This entry records a search for the strain along [100] under uniaxial stress that brings the maximum zone-centre phonon frequency without LO shift of MgZn2Te3 (Cm) to 277.1 cm⁻¹, with a tolerance of 0.4 cm⁻¹. Each run uses PBEsol in the unnamed code. The settings open to calculation are limited to 0, +1, +2 and +3 %.

Starting at 0 %, the result is 285.5 cm⁻¹. With the first result too high at an end of the range, only one side of the settings was left to try. Setting +2 % came next and yielded 280.0 cm⁻¹. The last two runs, joined by a straight line, reach the target at approximately +3.1 %. The next run is therefore at +3 %, which gives 277.2 cm⁻¹. As this is within the tolerance around the target, the search ends.

All runs described above are listed below in the order in which they were carried out.

| strain (%) | max. phonon at Γ, no LO shift (cm⁻¹) |
|---|---|
| 0 | 285.5 |
| 2 | 280.0 |
| 3 | 277.2 |